## Candidates for a given formation energy among crystals of space group I4mm

The question addressed is which of 13 crystals of space group I4mm has a formation energy of -1.73 eV/atom, within 0.10 eV/atom. The formation energy is calculated one candidate at a time with PBEsol in VASP.

Values of mean nearest-neighbour distance from earlier calculations are given below for each candidate.

```
candidate,mean nearest-neighbour distance (Å)
Sr3NbAlO7,2.0724
SrMg2AlIn,2.9162
HfMoSe5,2.3961
Sr3HfGeO7,2.0946
SrMnInO4,2.0205
In6BAs2P5,2.4757
NbWO5,1.8730
Sr3TiSnO7,2.1195
ZrHf2CN2,2.2576
LaYCuS4,2.4829
Ca4AsPO,2.5332
SrPd2SbAs,2.7193
SrPd2BiP,2.6490
```

For crystals of space group I4mm, it is known from earlier results that a larger mean nearest-neighbour distance mostly goes with a higher formation energy. Candidates are chosen with this in mind.

A first calculation was made for HfMoSe5, giving -0.20 eV/atom. Since the result was too high, SrMnInO4 was chosen next for its smaller mean nearest-neighbour distance of 2.0205 Å. A value of -1.92 eV/atom was obtained. Drawing a straight line through the last two results gives a mean nearest-neighbour distance of about 2.0620 Å for the target. Among those left, Sr3NbAlO7 (2.0724 Å) is nearest, and it yielded -3.04 eV/atom. The result for Sr3NbAlO7 moved away from the target, against the rule of thumb, so the mean nearest-neighbour distance is evidently not all that counts. The search was continued. To bring the result up, a candidate with a larger mean nearest-neighbour distance is needed. The next calculation is for Sr3TiSnO7, with a mean nearest-neighbour distance of 2.1195 Å, and gives -2.82 eV/atom. The value is too low. The search moves to a larger mean nearest-neighbour distance. For ZrHf2CN2, with 2.2576 Å, the result is -1.70 eV/atom. The search was completed after five runs: ZrHf2CN2 gives -1.70 eV/atom, within the tolerance.